For CdO (rock salt), the share of Cd replaced by Mg is varied until the lattice parameter a is 4.5633 Å within 0.0300 Å. Each run is a PBE calculation in Quantum ESPRESSO 7.5. We can run at 0, 25, 50, 75 and 100 %, nothing in between.

The first run, at 100 %, gives 4.2542 Å. 75 % comes next, because the first run, made at an extreme setting, gave too low a value and left settings on one side only. Result: 4.4451 Å. A linear estimate from the last two runs points to about 60 %. The closest available setting, 50 %, gives 4.5825 Å. Target reached within the tolerance after three runs, so no further runs are needed.